Which of 8 crystals that contain tin has an effective electron mass of 0.27 mₑ, within 0.02 mₑ? We answer this by calculating candidates one by one with vdW-DF-cx in SIESTA. These calculations start from structures previously relaxed with r2SCAN.

We begin from the band gap of each candidate, known from earlier calculations and shown in the table below.

```
candidate	structure	band gap (eV)
ZnSnO3	R32	1.224
MgSnO3	R32	2.310
Ge3SnO7	C2	1.413
CdSnO3	R32	0.436
Sr2ZrSnO6	I4/m	3.967
SnSiO4	P2	2.740
BaHfSnPbO6	P4/mmm	1.826
BaHfSnPbO6	P4mm	2.275
```

The choice is guided by a trend seen in earlier results for crystals that contain tin: a larger band gap mostly comes with a larger effective electron mass.

1. The first candidate is CdSnO3, and its effective electron mass comes out as 0.14 mₑ.
2. This is too low, so we turn to a crystal with a larger band gap: ZnSnO3, with 1.224 eV. It gives 0.19 mₑ.
3. From a linear estimate based on the last two candidates, a band gap of about 2.485 eV should meet the target. The nearest remaining crystal is MgSnO3, with 2.310 eV, and its result is 0.26 mₑ.

This crystal is the one we were looking for, found after three runs.